## Finding the share of Lu replaced by Hf that gives LuB2 (P6/mmm) the mean nearest-neighbour distance we want

This example shows how to search for the share of Lu replaced by Hf that brings the mean nearest-neighbour distance of LuB2 (P6/mmm) to 2.047 Å, within 0.003 Å. Each run is a PBEsol calculation in VASP. Only the following settings are available for the runs: 0, 33.3, 66.7 and 100 %.

We begin at 0 %, which gives 2.106 Å.

Our first run sat at one end of the range of settings, and the value it gave was too high. The only way forward is towards the other end, so we try 33.3 % next and obtain 2.064 Å.

Since the last step did not go far enough, we carry on in the same direction to 100 % and obtain 2.036 Å.

Fitting a straight line to the last two runs puts the target at about 74 %. Running at the nearest available setting, 66.7 %, we obtain 2.049 Å.

This lies within the tolerance, so the search is finished after four runs.